To find the share of Ge replaced by Si at which Ge3Sn (P3m1) attains a lattice parameter c of 6.78 Å, within 0.01 Å, we performed a series of MACE-MPA-0 calculations with MACE. Since runs are possible only at 0, 11.1, 55.6, 88.9 and 100 %, the answer is restricted to these values.

The first calculation, at 55.6 %, gives 6.84 Å. Being too high, this result called for a second run to establish the direction of change. At 0 %, we obtain 6.98 Å. Drawing a straight line through the last two points suggests that the target is reached at roughly 79 %. At the nearest available setting, 88.9 %, the calculation yields 6.78 Å. The result is thus within the tolerance, and the search concluded after three runs in total.

The following table reports each of these runs in turn, following the order in which they were performed.

| share replaced (%) | c (Å) |
|---|---|
| 55.6 | 6.84 |
| 0 | 6.98 |
| 88.9 | 6.78 |